The question is at which share of Ga replaced by Al the density of GaInSbAs (R3m) comes to 5.202 g/cm³ to within 0.030 g/cm³. It is answered by calculations with PET-MAD-S 1.6 in UPET. Calculations can be carried out at the following settings only: 0, 25, 50, 75 and 100 %.

At 100 % the first result is 4.864 g/cm³. Since the result at the extreme setting was already too low, the search continues on the one remaining side with 75 %, which gives 5.028 g/cm³. On a linear estimate the target lies at about 48 %. Of the settings available, 50 % is nearest. It gives 5.193 g/cm³. The value is within the tolerance, which ends the search after three runs.